Searching crystals of three elements for a given density

Among 9 crystals of three elements, one is wanted with a density of 10.78 g/cm³, give or take 0.30 g/cm³. The density comes from PBE calculations in SIESTA, run for one candidate at a time. The mean atomic mass of each candidate is already known and listed below.

| candidate | structure | mean atomic mass (u) |
|---|---|---|
| LuCo3B2 | P6/mmm | 62.2 |
| NiPtGe2 | Pmc2_1 | 99.8 |
| HfWO4 | Pmmm | 71.1 |
| ScAlN2 | C2/m | 25.0 |
| SrTaO3 | cubic perovskite | 63.3 |
| YPO4 | I4_1/amd | 30.6 |
| MgZn2Au | Heusler | 88.0 |
| SrPbO2 | P4/mmm | 81.7 |
| Ta3Mo3N4 | P4mm | 88.7 |

The choice here is guided by earlier results for crystals of three elements, where a higher mean atomic mass has mostly come with a higher density.

First up is SrPbO2, with a result of 7.52 g/cm³.

The value falls short, so the search turns to NiPtGe2, whose mean atomic mass is higher at 99.8 u. Its result is 10.71 g/cm³.

That is close enough to 10.78 g/cm³, which makes this the crystal the search was after.